Among 12 crystals of space group R3m, the workflow seeks one with a volume per atom within 0.80 Å³ of 22.05 Å³, calculating the volume per atom with PBE in VASP for one candidate at a time.

The mean atomic mass of each candidate is already known:

```
candidate     mean atomic mass (u)
Hf6Ga8Co8Pd7                 98.11
B4AsPN2                      22.14
CdSnSeS                      85.54
CuGe3Se3S                    68.80
InBBi2                      135.90
Al4GaSb5                     78.65
BaSrCa2N2Cl2                 50.50
ZrTi2MoN4                    42.37
Si3Ge4Sn                     61.69
Mn2NiAuBi2                  130.58
Ga5Bi2Sb3                   113.19
AlInB2N4                     27.43
```

The choice is guided by earlier results for crystals of space group R3m: a higher mean atomic mass there mostly comes with a larger volume per atom.

1. Starting with Si3Ge4Sn, the result is 23.78 Å³.
2. Too high. A candidate with a lower mean atomic mass is next, BaSrCa2N2Cl2 (50.50 u), which gives 22.52 Å³.

The crystal therefore meets the target 22.05 Å³, which completes the search.